Using PBEsol in VASP 6.6.1, runs on ZnCdSe2 (P3m1) are made at several values of biaxial strain in the (0001) plane until the volume per atom comes to 24.810 Å³, within 0.060 Å³. It should be recorded that runs were possible at -3.6, -2.4, -1.2 and 0 % and at no other settings.

The first run, at 0 %, gave 25.235 Å³. Since the value so far is too high and stretching a crystal usually gives it more volume, the search continued with -2.4 %. This run gave 24.471 Å³. The last two results, joined by a straight line, indicate roughly -1.3 %. At -1.2 %, the closest setting, the result was 24.852 Å³. The target is thus met within the tolerance, and the search concludes.